Calculations with r2SCAN in GPAW are made one candidate at a time, to find which of 8 crystals of space group R-3 has a minimum direct gap of 4.939 eV, within 0.200 eV. Structural relaxation was done beforehand, with PBEsol. Already on hand for all candidates is the mean atomic mass, given below.

\begin{tabular}{lr}
\hline
candidate & mean atomic mass (u) \\
\hline
LiPF6 & 19 \\
CaMgC2O6 & 18 \\
Na2MoSnO6 & 36 \\
K6InAuS4 & 56 \\
Sr2TaBiO6 & 66 \\
CsSbF6 & 46 \\
ZnSnO3 & 46 \\
AlGaO3 & 29 \\
\hline
\end{tabular}

Among crystals of space group R-3, a higher mean atomic mass has mostly gone together with a smaller minimum direct gap in earlier results, and that pattern guides the search.

To begin, Na2MoSnO6 is calculated. Its minimum direct gap is 2.775 eV.

Below the target, then. Next in line is LiPF6, chosen for its lower mean atomic mass of 19 u, and it gives 8.945 eV.

A straight line through the last two results puts the target at a mean atomic mass of about 30 u. Of the candidates left, AlGaO3 comes nearest (29 u), and it gives 4.973 eV.

That matches the target of 4.939 eV, so this crystal is the one sought.